The density of Y4Ti2MnCuO12 (P-1) as a function of biaxial strain in the (001) plane: search for the target value

For Y4Ti2MnCuO12 (P-1), the biaxial strain in the (001) plane giving a density of 5.499 g/cm³ within 0.010 g/cm³ is located with MACE-MPA-0 calculations in MACE. Calculations can be carried out only at -4.5, -3, -1.5 and 0 %.

At 0 %, a value of 5.284 g/cm³ is obtained. It is known that stretching a crystal usually lowers its density. With the current value too low, -1.5 % was therefore chosen next, and 5.364 g/cm³ was obtained. A straight line through the last two runs reaches the target at about -4.0 %. The nearest available setting is -4.5 %, which gives 5.494 g/cm³. This is within the tolerance, and the search ends.